**InN (wurtzite): setting the lattice parameter c by share of N replaced by C**

At which share of N replaced by C does the lattice parameter c of InN (wurtzite) reach 5.794 Å, within 0.001 Å? We answer this with PET-OMat-S calculations in UPET 0.3.1. Only the settings 0, 5.56, 12.5 and 25 % are available for runs.

The search begins at 5.56 %, with a result of 5.796 Å. That is too high, and one run does not show which way to go, so a second run is made at 0 %. It gives 5.794 Å. This is within the tolerance, so the search ends.